Which of 9 crystals that contain barium has an elastic constant C12 of 116.9 GPa, within 3.0 GPa? To find out, I calculated the elastic constant C12 with r2SCAN+rVV10 in the unnamed plane-wave code for one candidate after another.

Earlier calculations give the formation energy for all candidates. I list them below.

```
candidate,structure,formation energy (eV/atom)
Ba2TiPbO6,Fm-3m,-2.742
Ba4TaNbAl2O12,I4/mmm,-3.286
BaHgO2,R-3m,-1.794
BaTiO3,cubic perovskite,-3.488
BaMg4Si3,P4/mmm,-0.348
Ba3BPO3,P6_3/mmc,-2.542
BaSnO2,P4mm,-2.141
Ba2TiPbO6,P4mm,-2.735
BaPbO2,R-3m,-1.615
```

Among crystals that contain barium, the earlier calculations mostly pair a higher formation energy with a lower elastic constant C12. I applied this rule only to crystals that contain barium when choosing the next candidate. First I calculated BaSnO2 and got 91.2 GPa. Too low. I picked Ba2TiPbO6 (Fm-3m) next, with a lower formation energy of −2.742 eV/atom, and obtained 93.6 GPa. Since the result was too low, the next candidate needed a lower formation energy. I chose Ba4TaNbAl2O12, with −3.286 eV/atom, and got 89.1 GPa. Ba4TaNbAl2O12 did not follow the rule of thumb: its result moved away from the target. So the formation energy is only part of the picture, and the search continued. To bring the value up, I turned to a crystal with a lower formation energy. That was BaTiO3, at −3.488 eV/atom, which gave 115.7 GPa. This crystal is the one I was looking for, so the search ends here.